### Determination of the strain along [1-100] under uniaxial stress that gives MoP (WC type) the required mean nearest-neighbour distance

The question addressed here is which strain along [1-100] under uniaxial stress gives MoP (WC type) a mean nearest-neighbour distance of 2.4379 Å, with a tolerance of 0.0003 Å. The answer is obtained from PBEsol calculations in the unnamed plane-wave code. The set of admissible settings is restricted to -1.5, -0.75, 0, +0.75 and +1.5 %.

The search begins at −1.5 %, where the result is 2.4288 Å.
The present value is too low. As stretching a crystal usually moves its atoms apart, the appropriate next setting is −0.75 %. The calculation at this setting gives 2.4334 Å.
The straight line through the two latest results crosses the target at about −0.02 %. Accordingly, the next run is made at 0 %, the closest available setting. It gives 2.4381 Å.
As this lies within the tolerance, the search terminates here.

All runs discussed in this section are collected in the following table, ordered as they were made.

| strain (%) | mean nearest-neighbour distance (Å) |
|---|---|
| −1.5 | 2.4288 |
| −0.75 | 2.4334 |
| 0 | 2.4381 |